We calculate the Sommerfeld coefficient of 13 crystals of space group I4/mmm that contain oxygen one by one with PBEsol+DMFT in w2dynamics 1.1.5 on the bands of Quantum ESPRESSO 7.5 until one lands within 0.10 mJ/(K²·mol of atoms) of 1.22 mJ/(K²·mol of atoms). A prior r2SCAN relaxation fixes the structures used here. DMFT describes the paramagnet at 600 K.

For each candidate, the quasiparticle mass enhancement is known from earlier calculations and appears in the following table.

```
candidate	mass enhancement
Ba2MoO4	2.2
VPb2O4	2.1
La2CuO4	1.4
Ba2NbO4	1.4
Ca2NbO4	1.4
La4Ni3O8	3.3
NbPb2O4	1.1
Ca3V2O7	1.6
Sr2MoO4	2.0
Sr2RuO4	1.9
Sr3Ru2O7	2.6
Ca2VO4	2.0
Sr3V2O7	1.7
```

The choice draws on earlier results for crystals of space group I4/mmm that contain oxygen: where the quasiparticle mass enhancement is larger, the Sommerfeld coefficient is mostly larger as well.

The first calculation, for La4Ni3O8, returns a Sommerfeld coefficient of 1.81 mJ/(K²·mol of atoms).

To bring the value down, we pick a crystal with a smaller quasiparticle mass enhancement, Sr3Ru2O7 at 2.6. It gives 4.92 mJ/(K²·mol of atoms).

Contrary to the guiding rule, Sr3Ru2O7 lands further from the target. The quasiparticle mass enhancement does not decide the outcome alone, and we go on. To bring the value down, we pick a crystal with a smaller quasiparticle mass enhancement, NbPb2O4 at 1.1. It gives 1.31 mJ/(K²·mol of atoms).

With 1.31 mJ/(K²·mol of atoms), NbPb2O4 satisfies the target of 1.22 mJ/(K²·mol of atoms). We stop after three runs.